Which of these 9 crystals that contain niobium has a formation energy of -0.828 eV/atom? We accept anything within 0.040 eV/atom and check candidates one by one with PET-OMAD-S calculations in UPET 0.3.1.

The table below gives the mean atomic mass of each candidate, which we know in advance.

| candidate | structure | mean atomic mass (u) |
|---|---|---|
| TaNbSi2 | Amm2 | 82.5 |
| TaNbGe | P3m1 | 115.5 |
| Zr2HfNbN4 | Cmmm | 63.7 |
| TaNb3As2N2 | Cm | 79.7 |
| TaNb4P5 | P-6m2 | 70.7 |
| Ti3NbSi2Ge2 | Pmmm | 54.7 |
| NbW3 | P2/m | 161.1 |
| NbZn3 | Cu3Au type | 72.3 |
| NbAg3S4 | P-43m | 68.1 |

Earlier results give a useful rule for crystals that contain niobium: where the mean atomic mass is higher, the formation energy is mostly higher as well. We let this guide the choice.

Our first choice is TaNbGe, and we get 0.047 eV/atom.

Too high. Zr2HfNbN4, whose mean atomic mass is 63.7 u, is lower in mean atomic mass and gives -1.769 eV/atom.

The linear estimate from the last two results is a mean atomic mass of about 90.5 u. We take TaNbSi2 (82.5 u), the closest one left, and get -0.401 eV/atom.

From the last two results, a straight line says we need a mean atomic mass of roughly 76.6 u. Among the remaining crystals, TaNb3As2N2 is nearest with 79.7 u. Its result is -0.811 eV/atom.

This one works: TaNb3As2N2 gives -0.811 eV/atom. That makes four runs altogether.